This search finds the pressure that brings the minimum optical phonon frequency of Cu2ZnSnSe4 (I-42m) to 53.09 cm⁻¹, with a tolerance of 0.50 cm⁻¹. All runs were done with PBEsol in VASP. For this question, the choice is limited to 0, 2, 4, 6 and 8 GPa, since those are the only settings at which runs are possible.

A first calculation at 8 GPa returns 33.05 cm⁻¹. Starting from an extreme setting, the first result was too low. Settings on that side are exhausted by definition, so we move inward to 4 GPa. The result there is 47.86 cm⁻¹.

Fitting a straight line to the last two runs gives about 2.6 GPa. The nearest available setting, 2 GPa, yields 52.15 cm⁻¹. We moved toward the target but did not reach it, so we continue to 0 GPa. The result is 54.79 cm⁻¹. The target of 53.09 cm⁻¹ is bracketed by 0 GPa and 2 GPa, two neighbouring settings, and no available setting hits it within the tolerance. We report 2 GPa as the closest, at 52.15 cm⁻¹. Drawing a straight line between the two results gives a crossing at about 1.3 GPa.